In this protocol the share of Si replaced by Al is varied until the lattice parameter b of Si5Sn (Imm2), calculated with PBEsol in VASP 6.6.1, matches 11.885 Å within 0.010 Å. The setup permits computations at 0, 4, 10 and 20 %, and no further settings are included in the series.

We begin at 20 %, where the calculation yields 12.291 Å. With the first run placed at the outermost setting and its result above the target, every remaining candidate lies on one side. The next step is 10 %, and it gives 11.939 Å. The change moved the value toward the target without reaching it. The next run is therefore made further on, at 0 %, and yields 11.887 Å. The target of 11.885 Å is thus met within the tolerance, which concludes the search.